Here is the question. Which of these 9 crystals of four elements has an electronic permittivity of 5.079, within 0.100? We calculate the electronic permittivity one candidate at a time, with PBEsol in VASP.

The table below lists the band gap for each candidate. These values come from earlier calculations.

```
candidate          band gap (eV)
YTlTeS (C2/m)               1.29
LiGePO4 (I-4)               2.99
Sr2ZrTiO6 (Fm-3m)           2.41
SrZrSeO2 (P4/mmm)           1.80
KLiMgTe2 (I-4m2)            2.15
BaZr2PbO6 (Cm)              3.42
Ba2CuClO2 (R-3m)            2.29
Si2GeSnO8 (P-1)             2.46
CaMgSi2O6 (R-3)             5.24
```

We can lean on earlier results for crystals of four elements. In those, the electronic permittivity is mostly lower where the band gap is larger. So we pick candidates with that in mind. First up is LiGePO4, which gives 3.494. The result is too low, so the next band gap should be smaller. KLiMgTe2 has 2.15 eV. It gives 5.147. That result falls inside the tolerance. The search ends here with this crystal, after two runs.